The target is a volume per atom of 20.54 Å³, within 0.60 Å³. There are 13 crystals of space group Cm to choose from. Each is calculated in turn with r2SCAN in VASP 6.6.1. For each candidate, the known mean atomic mass is shown in the table.

| candidate | mean atomic mass (u) |
|---|---|
| Y2AlGa3N6 | 42 |
| Zn4TeSe2S | 72 |
| Zr3Ti3C2N4 | 41 |
| ScGaIn4N6 | 55 |
| Al3GaPN3 | 28 |
| AlIn2BP4 | 49 |
| ZnIn2Te3Se | 108 |
| GeSnTeSe | 99 |
| ZrSnPb2O6 | 72 |
| GaIn5As5P | 87 |
| W3Si4Ge2 | 90 |
| Al2InSb2As | 81 |
| ZnCd3S4 | 66 |

For crystals of space group Cm, earlier results link the mean atomic mass and the volume per atom. A higher mean atomic mass mostly means a larger volume per atom. The choice of candidates follows this rule.

We start with ZnIn2Te3Se, which gives 32.77 Å³. Since the value is too high, we move to a lower mean atomic mass. The candidate is ZnCd3S4 (66 u), which gives 23.89 Å³. Joining the last two results by a straight line points to a mean atomic mass near 50 u. AlIn2BP4 is nearest among those left, with 49 u, and gives 20.43 Å³. The target of 20.54 Å³ is met by AlIn2BP4, with 20.43 Å³, after three runs.